A search among crystals that contain lead for a given minimum direct gap

The search covers 10 crystals that contain lead, with a minimum direct gap of 1.737 eV, within 0.100 eV, as the aim. One candidate at a time is calculated with LAK in VASP. The crystal structures had been relaxed beforehand with PBEsol.

The mean atomic mass of each candidate is already known and is listed below.

| candidate | mean atomic mass (u) |
|---|---|
| CaZr2PbO6 (Amm2) | 53 |
| HgPbSeS (P3m1) | 130 |
| PbZrO3 (cubic perovskite) | 69 |
| Pb2TeS5 (C2/c) | 88 |
| ZrTiPb2O6 (P4/mmm) | 65 |
| Zn4PbSe5 (R3m) | 86 |
| HfTi2Pb3O9 (P4mm) | 69 |
| PbF2 (Pnma) | 82 |
| ZnPbSeS (P3m1) | 96 |
| Li4PbSe2I2 (P4/mmm) | 72 |

Earlier results for crystals that contain lead show that those with a higher mean atomic mass mostly have a smaller minimum direct gap. The choice of candidate follows this rule. The calculation for PbF2, taken first, yields 5.159 eV. Too high. Moving to a higher mean atomic mass, the next candidate is HgPbSeS (130 u), which gives 0.886 eV. This result is too low, so a crystal with a lower mean atomic mass is taken next: ZnPbSeS, with a mean atomic mass of 96 u. It gives 1.751 eV. This crystal matches the target, and the search ends here.